# Biaxial strain in the (010) plane and the mean nearest-neighbour distance of ZrTiSi4 (C2/m): locating a target value

We want the mean nearest-neighbour distance of ZrTiSi4 (C2/m) to be 2.511 Å, within 0.001 Å. The question is which biaxial strain in the (010) plane gives this. Calculations with r2SCAN in VASP answer it. The allowed settings are -1, -0.5, 0, +0.5 and +1 %. We cannot run a calculation at any other setting.

The first setting is 0 %. The value there is 2.515 Å. We have a value that is too high. It is known that stretching a crystal usually moves its atoms apart. This points to -0.5 % as the next setting. That run gives 2.511 Å. That is within the tolerance, and no further run is needed.